Calculations with PBE in VASP 6.6.1 were run to find the biaxial strain in the (100) plane that brought the in-plane stress of ScAlGa2O6 (Cm) to 1.22 GPa within 0.06 GPa. Runs were possible only at -1.5, -0.75, +0.75 and +1.5 %.

The search started at -1.5 %, which gave -3.42 GPa. The last result was too low. The next setting, +0.75 %, was chosen on the side indicated by the fact that more stretching needs more tensile stress. It gave 1.25 GPa. The tolerance was met, and the search ended here. Interpolated between the runs, exactly 1.22 GPa would have been reached at about +0.736 %.